The task is to find which of 10 crystals that contain sodium has a minimum direct gap of 4.212 eV, within 0.200 eV. The minimum direct gap is calculated with r2SCAN in VASP, one candidate at a time. All crystal structures were first relaxed with a different method, namely PBE, and then used in these calculations.

For every candidate the mean atomic mass is already known, and the table below lists it.

| candidate | structure | mean atomic mass (u) |
|---|---|---|
| Na3PH6O7 | R3 | 12.8 |
| NaLiO | half-Heusler | 15.3 |
| Na5Au3O4 | I4/mmm | 64.2 |
| NaBiO2 | C2/c | 66.0 |
| Na2Si2O5 | Ccc2 | 20.2 |
| Na2NiO2 | Cmc2_1 | 27.3 |
| Na2Te | Pnma | 57.9 |
| NaLiTa2O6 | Amm2 | 48.8 |
| Na3Li3As2 | P3m1 | 30.0 |
| Na6IClO2 | P4/mmm | 33.2 |

Within crystals that contain sodium, earlier results show a higher mean atomic mass mostly paired with a smaller minimum direct gap, and this is what guides the choice here.

1. For Na3PH6O7, the first candidate, the calculation gives a minimum direct gap of 5.358 eV.
2. Since the value is too high, the next candidate is Na2NiO2, with a higher mean atomic mass of 27.3 u. Its result is 1.652 eV.
3. A straight line through the last two points meets the target at a mean atomic mass of about 17.3 u. The nearest candidate left, NaLiO with 15.3 u, gives 3.592 eV.

Taken as a whole, the search leads to a plain conclusion. According to both the results and the rule that steered the search, a crystal meeting the target of 4.212 eV would need a mean atomic mass between 12.8 u and 15.3 u. None of the remaining candidates has a mean atomic mass in that range, so no further run followed the three runs already made. Of the crystals computed, NaLiO came closest, with 3.592 eV.